# A search of crystals of the CdI2 type for a prescribed elastic constant C12

The target is an elastic constant C12 of 55 GPa, with a tolerance of 4 GPa, and the candidates are 10 crystals of the CdI2 type. Their elastic constant C12 is calculated individually with PBEsol in VASP 6.6.1.

The following table lists the candidates together with their mean nearest-neighbour distance, taken from earlier calculations.

| candidate | mean nearest-neighbour distance (Å) |
|---|---|
| Al2Cu | 2.545 |
| BaSi2 | 2.695 |
| Nb2B | 2.243 |
| In2Cu | 2.691 |
| SrGe2 | 2.755 |
| PtTe2 | 2.695 |
| In2Au | 2.817 |
| Nb2Ge | 2.613 |
| Al2Re | 2.632 |
| Ga2Cu | 2.534 |

Within crystals of the CdI2 type, those with a larger mean nearest-neighbour distance have in earlier results mostly shown a lower elastic constant C12. The next candidate is chosen with this in mind.

The first candidate is Ga2Cu, whose elastic constant C12 comes out as 76 GPa. This is too high, so a crystal with a larger mean nearest-neighbour distance is taken next: Nb2Ge, with a mean nearest-neighbour distance of 2.613 Å. It gives 116 GPa. Contrary to expectation, the calculation for Nb2Ge moves the result away from the target. The mean nearest-neighbour distance is therefore not decisive by itself. The search is continued. Being above the target, the result points to a crystal with a larger mean nearest-neighbour distance. For In2Au, with 2.817 Å, the calculation gives 39 GPa. A straight line through the two latest results reaches the target at a mean nearest-neighbour distance near 2.775 Å. With 2.755 Å, SrGe2 is the nearest remaining candidate and gives 36 GPa. Against the expected tendency, SrGe2 lies further from the target than the previous candidate. The mean nearest-neighbour distance is thus not the only factor, and the search goes on. Being below the target, the result points to a crystal with a smaller mean nearest-neighbour distance. For In2Cu, with 2.691 Å, the calculation gives 52 GPa. The crystal sought has thereby been found, after five runs in total.